Here we look for a strain along [001] under uniaxial stress that brings the transverse strain of Ca3Al2N4 (C2/c) to 0.493 %. The tolerance is 0.050 %. The runs use PBE in VASP. The calculations can be done at -2, -1, +1 and +2 %. No other settings are available.

First run: at +2 %, we get -0.486 %. The last value was too low. Since a crystal that is stretched in one direction usually shrinks across it, the right move is toward +1 %. The result there is -0.246 %. A straight line through the last two points meets the target at roughly -2.1 %. So we try -2 % next. The result is 0.516 %. That is within the tolerance, so the search stops here.

Here are all the runs from above, in the order in which they were done.

| strain (%) | transverse strain (%) |
|---|---|
| 2 | -0.486 |
| 1 | -0.246 |
| -2 | 0.516 |